For PbTiO3 (P4mm), the biaxial strain in the (100) plane that gives a refractive index of 2.52, within 0.01, is sought with PBE calculations in VASP. Only the settings -2.4, -1.2, 0, +1.2 and +2.4 % are available for runs.

Run one: +2.4 %, with 2.44.

The first run sat at the edge of the settings and fell short. Only one side is left to try. 0 % comes next and yields 2.48.

A linear estimate from the last two runs puts the target near -2.4 %. The closest setting, -2.4 %, yields 2.52.

The result lies within tolerance, and the search is complete after three runs.